The target is a lattice parameter a of 3.9639 Å for MoPbO3 (cubic perovskite), within 0.0020 Å. The setting to vary is the pressure. Each run uses PET-OMAD-S in UPET 0.3.1. The choice of setting is limited to 0, 2, 4 and 6 GPa.

Start at 0 GPa. The result is 3.9772 Å.

The result is too high. Recall that pressure usually shortens the lattice parameters. We therefore try 4 GPa and get 3.9518 Å.

A straight line through the last two runs reaches the target at about 2.1 GPa. The nearest available setting is 2 GPa. It gives 3.9642 Å.

The value lies within the tolerance, so we stop.